### Search over strain along [0001] under uniaxial stress for a target volume per atom in Ge2Sb2Te5 (P-3m1)

We want to know the strain along [0001] under uniaxial stress at which Ge2Sb2Te5 (P-3m1) has a volume per atom of 32.056 Å³, to within 0.020 Å³. The runs below were done with rev-vdW-DF2 in CP2K 2026.2. Results can be looked up for the settings -0.75, 0, +0.75 and +1.5 %, but not for any intermediate setting.

The search begins with a run at 0 %. The result is 31.795 Å³.

At this point the result is too low. It is known that stretching a crystal usually gives it more volume. The search therefore continues with +1.5 %, and the value becomes 32.057 Å³.

With 32.057 Å³ at +1.5 %, the target of 32.056 Å³ is met, after two runs.

Between the runs, the value should pass exactly 32.056 Å³ at about +1.494 %, judging by interpolation.